The aim is to find the biaxial strain in the (001) plane at which Pt2SiGe (Pmn2_1) has a strain normal to the plane of -1.39 %, within 0.30 %. The strain normal to the plane is calculated with PET-MAD-S 1.6 in UPET. For this search, runs are limited to -3, -1.5, +1.5 and +3 %.

Run 1 is made at -3 %. Result: 3.14 %.

-1.5 % is chosen next because the value so far is too high and a crystal that is stretched in a plane usually gets thinner across it. It gives 1.51 %.

The last two runs define a straight line that meets the target at about +1.2 %. At +1.5 %, the nearest setting available, the result is -1.47 %.

With this result inside the tolerance of the target, the search is complete.

For reference, the runs described above are listed below in order of execution.

| strain (%) | normal strain (%) |
|---|---|
| -3 | 3.14 |
| -1.5 | 1.51 |
| 1.5 | -1.47 |